At what biaxial strain in the (001) plane does the volume per atom of CaZrMn2Co2 (Imm2) come to 14.51 Å³, within 0.03 Å³? To find out, calculations were run with PBEsol in VASP. Calculations are available only at the settings -1, 0, +1 and +2 %.

The initial run is made at 0 % and gives 14.33 Å³. The value so far is too low. Since stretching a crystal usually gives it more volume, the next run used +1 %, which gave 14.46 Å³. The last step went in the right direction but not far enough, so the next run is made further on, at +2 %. It gives 14.60 Å³. Between the neighbouring settings +1 % and +2 %, the result passes the target of 14.51 Å³, but neither setting gives a value within the tolerance. The closest result, 14.46 Å³, belongs to +1 %. A linear estimate between the two puts the target at about +1.4 %.